Which of 10 crystals of space group Pmm2 has a maximum zone-centre phonon frequency without LO shift of 439 cm⁻¹, within 50 cm⁻¹? The maximum zone-centre phonon frequency without LO shift is calculated for one candidate at a time with rev-vdW-DF2 in VASP. The mean atomic mass, already known, is listed for each candidate below.

| candidate | mean atomic mass (u) |
|---|---|
| Pb4Se3S | 137 |
| CdSnBiSb | 140 |
| Al2B2PN3 | 19 |
| TiSiTe2 | 83 |
| AlGaSbP | 62 |
| NbPb2BiO6 | 81 |
| SnPbNF | 90 |
| Al2B2SbN3 | 30 |
| Pb4TeSeS2 | 137 |
| Al2B2AsN3 | 24 |

Guiding the choice is a trend seen in earlier results for crystals of space group Pmm2: a higher mean atomic mass mostly goes with a lower maximum zone-centre phonon frequency without LO shift.

For Pb4Se3S, the first candidate, the result is 172 cm⁻¹.

Too low. Moving to a lower mean atomic mass, the next choice is SnPbNF (90 u), which yields 467 cm⁻¹.

The target of 439 cm⁻¹ is met within the tolerance by this crystal, and no further candidates are needed.